Calculations with PBE (Quantum ESPRESSO) were used to establish which biaxial strain in the (010) plane brings the density of NiCu2Pt (C2/m) to 12.73 g/cm³, with a tolerance of 0.03 g/cm³. At -1.5, 0, +1.5 and +3 %, and at no other setting, runs could be performed.

At 0 %, the initial value is 12.49 g/cm³. Because stretching a crystal usually lowers its density, a result that is too low points to −1.5 % as the next setting. That run gives 12.72 g/cm³. That is close enough to 12.73 g/cm³, and the search concludes after two runs.